Out of 12 crystals that contain tellurium, we want the one with a Debye temperature of 284 K, within 5 K. Calculations use LDA in CP2K 2026.2 and treat one candidate at a time.

The table below lists the volume per atom for each candidate, taken from earlier calculations.

| candidate | volume per atom (Å³) |
|---|---|
| Cd2TeSe (Pmn2_1) | 30.4 |
| ZnCdTe2 (P3m1) | 30.4 |
| Zn2TeS (R3m) | 22.9 |
| CdTe (R3m) | 33.6 |
| GaCuTeS (Cc) | 21.8 |
| Cd2TeSe (R3m) | 30.5 |
| Zn2TeSe (P3m1) | 24.6 |
| B2Te5 (I4/m) | 25.3 |
| Co2NiTe4 (spinel) | 20.3 |
| CdPb2Te2S (P-3m1) | 27.6 |
| ZnCd2Te3 (P3m1) | 31.4 |
| Ge2TeS (R-3m) | 21.8 |

Among crystals that contain tellurium, a larger volume per atom has so far mostly gone with a lower Debye temperature. This guides the choice of the next candidate. The first calculation, for Cd2TeSe (R3m), gives 173 K. The result is below target, so GaCuTeS, with a smaller volume per atom of 21.8 Å³, is next. It gives 293 K. From the last two results, a linear estimate gives a volume per atom of about 22.5 Å³. Among the crystals not yet calculated, Zn2TeS is closest with 22.9 Å³. Its result is 279 K. We have found the crystal we were looking for, after three runs.